We want to find the strain along [001] under uniaxial stress at which Ti4Si3Ge (P2/m) has a volume per atom of 14.65 Å³, to within 0.01 Å³, using PBEsol calculations in GPAW. Calculations are available only at the following settings: -1.6, -0.8, 0, +0.8 and +1.6 %.

Starting at 0 %, the result is 14.59 Å³.

The value so far is too low. Since stretching a crystal usually gives it more volume, the next setting to try is +1.6 %, which gives 14.65 Å³.

That is close enough to the target of 14.65 Å³, and the search stops.